Adjusting the density of Cu2BiSb (P-6m2) by varying the biaxial strain in the (0001) plane

The aim of this experiment is to find the biaxial strain in the (0001) plane at which Cu2BiSb (P-6m2) has a density of 9.72 g/cm³, with a tolerance of 0.01 g/cm³. The runs use PET-OMAD-S in UPET 0.3.1. Calculations are available only at the following settings: -3, -2, -1 and 0 %.

We begin at 0 %, which yields 9.62 g/cm³. So far the result is too low. It is known that stretching a crystal usually lowers its density. The search therefore continues with −1 %, and the calculation returns 9.72 g/cm³. That is within the tolerance, and no further run is needed.